Using SevenNet 0.13.0 with SevenNet-0, candidates from 11 crystals of four elements are calculated one by one until one has a transverse speed of sound of 2.6 km/s within 0.1 km/s.

Listed below is the mean nearest-neighbour distance for each candidate, taken from earlier calculations.

\begin{tabular}{lrr}
\hline
candidate & structure & mean nearest-neighbour distance (Å) \\
\hline
ZrTaSi2Ge2 & C2 & 2.66 \\
HfTiAsC & P4/mmm & 2.44 \\
Li2Ga2TeS3 & C2 & 2.39 \\
La3Al2FeO9 & P4/mmm & 2.07 \\
Sn4Te3SeS4 & Cm & 2.70 \\
Li4HgGeO4 & C2/m & 1.94 \\
Ti2MnNi3O8 & R-3m & 1.92 \\
Ga2CuAgSe4 & I-4 & 2.48 \\
Ba3Ti2SnO9 & P-3m1 & 2.19 \\
SrSn2PbO6 & P4/mmm & 2.23 \\
TiTa4WC6 & C2/m & 2.21 \\
\hline
\end{tabular}

Among crystals of four elements, earlier results show that a larger mean nearest-neighbour distance mostly goes with a lower transverse speed of sound, and the choice follows this.

1. For Ti2MnNi3O8, the first candidate, the transverse speed of sound is 3.3 km/s.
2. Above target, so the search moves to a larger mean nearest-neighbour distance: Ba3Ti2SnO9 at 2.19 Å gives 3.9 km/s.
3. Contrary to the rule of thumb, Ba3Ti2SnO9 takes the result away from the target, showing that mean nearest-neighbour distance is not the whole story. Searching continues. With the value too high, ZrTaSi2Ge2 is tried next for its larger mean nearest-neighbour distance of 2.66 Å. Result: 2.5 km/s.

With a result matching 2.6 km/s, this crystal is the one looked for. It took three runs.